Which biaxial strain in the (001) plane gives YGa5Co (P4/mmm) a mean nearest-neighbour distance of 2.6748 Å, within 0.0030 Å? We find out by calculation with PBE in VASP 6.6.1. Only the settings 0, +1.5, +3 and +4.5 % are open to us.

At +3 %, the first run yields 2.6631 Å. At this point the value is too low. A known fact helps here: stretching a crystal usually moves its atoms apart. It points the search toward +4.5 %. The value for +4.5 % is 2.6761 Å.

This falls within the tolerance. No further runs are needed. Exactly 2.6748 Å would correspond to about +4.35 %, interpolated between the runs.